Using PBE+D3 in Quantum ESPRESSO, we look for the pressure that gives Zn2SeS (P3m1) a volume per atom of 20.45 Å³, within 0.03 Å³. For this question the available settings are 0, 0.5, 1, 1.5 and 2 GPa, and the answer must be drawn from among them.

The first run, at 0 GPa, gives 20.99 Å³. It helps here to recall that pressure lowers the volume per atom. The value obtained so far is too high, so the next run uses 1 GPa, on the side this indicates, and yields 20.70 Å³.

A straight line through the last two points meets the target at about 1.86 GPa. The nearest available setting, 2 GPa, yields 20.44 Å³. The target of 20.45 Å³ is thus met within the tolerance, and the search ends.

Taken together, the runs just described form the sequence shown in the table below.

```
pressure (GPa),volume per atom (Å³)
0,20.99
1,20.70
2,20.44
```